This section determines the strain along [010] under uniaxial stress at which the volume per atom of TiNbN2 (C2/m) equals 9.85 Å³ to within 0.01 Å³, using PBEsol calculations in Quantum ESPRESSO 7.5. The available runs are restricted to -1.5, -0.75, 0, +0.75 and +1.5 %, and no intermediate settings can be computed.

A first calculation at 0 % gives 9.91 Å³. The current value is too high. It is known that stretching a crystal usually gives it more volume. The search therefore moves to -1.5 %, which yields 9.85 Å³. The target, 9.85 Å³, is thus reached within the tolerance after two runs.